**Search among crystals of space group R-3m for a target elastic constant C13**

Task: find which of 11 crystals of space group R-3m had an elastic constant C13 of 26 GPa, within 3 GPa. The elastic constant C13 was calculated with MACE-MPA-0 in MACE 0.3.16, one candidate at a time.

The table below records the mean nearest-neighbour distance of the candidates, taken from earlier calculations.

```
candidate   mean nearest-neighbour distance (Å)
SrCaBr4                                   3.119
Ge3Sn3As8                                 2.603
HgPbTe2                                   3.143
In2TeS                                    2.958
Ca2HgB2O6                                 1.676
YInN2                                     2.400
Al2Ni3Cu3                                 2.440
BeSnSe2                                   2.633
MnCuS2                                    2.213
Y4Hf3SnO14                                2.128
Zn2GaIn3O8                                2.070
```

Previous results for crystals of space group R-3m had shown that the elastic constant C13 was mostly lower where the mean nearest-neighbour distance was larger. This was used to pick candidates. Started with MnCuS2, which gave 49 GPa. Above target, so the search went to Ge3Sn3As8, whose mean nearest-neighbour distance of 2.603 Å is larger. Result: 42 GPa. To bring the value down toward the target, a larger mean nearest-neighbour distance was tried: In2TeS, at 2.958 Å, which gave 24 GPa. The value fell within the tolerance, so the search ended with this crystal.